The aim here is to find the biaxial strain in the (010) plane at which FeSe2 (Pnnm) has a mean nearest-neighbour distance of 2.3663 Å to within 0.0006 Å. We address this with PBE in GPAW 26.7.0. Runs are available at -1, 0, +1 and +2 % and at no other settings.

A first run at +2 % returns 2.3784 Å. The value so far is too high. Since stretching a crystal usually moves its atoms apart, the next run moved to +1 %, which gave 2.3753 Å. The direction was right, but the step was too small. A run at -1 % gives 2.3661 Å. This is close enough to 2.3663 Å to satisfy the tolerance, and the search stops at this point.